# Finding the biaxial strain in its plane that gives AlGaIn4Te3Se3 (single layer) a chosen minimum direct gap

Sought: the biaxial strain in its plane at which AlGaIn4Te3Se3 (single layer) has a minimum direct gap of 1.69 eV, within 0.03 eV. Calculations with rSCAN in GPAW. Crystal structures relaxed with r2SCAN before these calculations. Of all settings, only -1.5, -0.75, 0, +0.75 and +1.5 % can be used for runs.

Run 1 at −1.5 %: 2.28 eV. The first run used the extreme setting, and its value was too high, so only settings on one side remain. Next is 0 %, giving 1.98 eV. The last two runs, joined by a straight line, put the target near +1.45 %. At +1.5 %, the closest setting available: 1.69 eV. That matches 1.69 eV within tolerance, and the search stops here, after three runs.